### Determination of the biaxial strain in the (001) plane at which BiSb3Te2Se4 (Pm) attains a target band gap

For BiSb3Te2Se4 (Pm), the biaxial strain in the (001) plane giving a band gap of 0.49 eV, with a tolerance of 0.01 eV, was searched for. The calculations were carried out at the HSEsol level using VASP. The crystal structures had been relaxed beforehand with PBE+D3(BJ). Runs are available at -1.5, 0, +1.5 and +3 % only.

The starting point was 0 %, for which 0.52 eV was found. With the value above the target and only one run available, a second point was required. At +1.5 %, 0.49 eV was obtained. The tolerance is met, and the search is concluded with two runs in total.